Here we search among crystals. There are 10 films with (11-20) faces that contain phosphorus to choose from. We want an ionisation energy of 5.98 eV (within 0.04 eV). Each calculation uses GPAW 26.7.0 with HSE06@PBE and covers one candidate. The crystal structures were relaxed beforehand, with PBE. From earlier calculations, we have the following values of band gap.

| candidate | crystal structure | film | band gap (eV) |
|---|---|---|---|
| GaInP2(11-20) | R3m | 4.1 Å | 2.610 |
| AlGaIn2P4(11-20) | P3m1 | 6.1 Å | 1.849 |
| Al4Ga6Sb5P5(11-20) | – | 9 Å, P at the surface | 0.956 |
| AlGaInP3(11-20) | P3m1 | 4.0 Å | 2.754 |
| Ga2AsP(11-20) | R3m | 6.0 Å | 1.008 |
| GaInAsP(11-20) | P3m1 | 8.3 Å | 1.964 |
| Ga2PN(11-20) | – | 8 Å, N at the surface | 1.808 |
| K4ZnP2(11-20) | R-3m | 14.1 Å | 1.054 |
| BP(11-20) | wurtzite | 14.4 Å | 1.524 |
| GaP(11-20) | wurtzite | 3.9 Å | 2.750 |

Among films with (11-20) faces that contain phosphorus, a larger band gap mostly goes with a higher ionisation energy. This guides our choice. First up: BP(11-20). We get an ionisation energy of 5.58 eV. To bring the value up, the next candidate has a larger band gap: Ga2PN(11-20) (1.808 eV). The result is 5.77 eV. Fit a straight line to the last two points. The target falls at a band gap of roughly 2.122 eV. We pick GaInAsP(11-20) (1.964 eV), the nearest one left. We get 5.63 eV. With GaInAsP(11-20), we got further from the target, not closer. The rule of thumb failed here. Other factors matter besides the band gap. The search continues. Since the value is too low, a crystal with a larger band gap is chosen next. This is GaInP2(11-20), with 2.610 eV, and it gives 5.96 eV. This crystal meets the target, 5.98 eV, and we stop after four runs.